A crystal with a chosen heat capacity at 300 K among crystals with the Heusler structure

Task: among 13 crystals with the Heusler structure, find one with a heat capacity at 300 K of 24.61 J/(K·mol of atoms), within 0.08 J/(K·mol of atoms). Method: PET-OMAD-S. Program: UPET. One candidate per run.

Each candidate's mean atomic mass is already available:

```
candidate  mean atomic mass (u)
LiGa2Ir                      85
Sc2NiPd                      64
ScInAu2                     138
ZrAlNi2                      59
LiAl2Ru                      40
Zn2AgAu                     109
AlRu2Mo                      81
LiAg2Si                      63
HfZnCu2                      93
LiGa2Pt                      85
Y2ZnCu                       77
LiAlAg2                      62
YCu2Sn                       84
```

Earlier data on crystals with the Heusler structure: mean atomic mass and heat capacity at 300 K mostly rise together. So a higher mean atomic mass points to a higher heat capacity at 300 K. This guides the selection.

Start with LiAl2Ru. The run gives 21.76 J/(K·mol of atoms). Below the target. Next candidate: Zn2AgAu, with a higher mean atomic mass of 109 u. Result: 25.60 J/(K·mol of atoms). A straight line through the last two results puts the target at a mean atomic mass of about 91 u. Of the candidates left, HfZnCu2 comes nearest with 93 u, and it gives 24.56 J/(K·mol of atoms). This crystal meets the target. The search is complete.